The question is this. At which pressure does the density of PtTeSe (P3m1) reach 10.47 g/cm³, within 0.02 g/cm³? We answer it with calculations using PBE+D3(BJ) in VASP. The choice is restricted. Runs are possible at 0, 1, 2 and 3 GPa, and not at values in between.

The search begins at 0 GPa, and this run gives 10.21 g/cm³. Here the result is too low. Since pressure raises the density, we can tell where to look rather than guess. The next run uses 2 GPa, and it yields 10.48 g/cm³. The result lies within the tolerance, so no further runs are needed. The runs can also be interpolated. This gives about 1.93 GPa as the setting for exactly 10.47 g/cm³.